The aim here is to find the biaxial strain in the (001) plane at which SrF2 (fluorite) has a mean nearest-neighbour distance of 2.4755 Å, give or take 0.0010 Å. Each run uses PBEsol in VASP. For this, the options are -2.25, -1.5, -0.75 and 0 %, with nothing outside that list.

The first run, at 0 %, gives 2.4974 Å. The value so far is too high. Since stretching a crystal usually moves its atoms apart, the next run uses −1.5 %, which gives 2.4823 Å. Using a straight line through the two latest runs, the estimate is about −2.18 %. The nearest setting available is −2.25 %. Result: 2.4752 Å. That falls within tolerance, which finishes the search in three runs.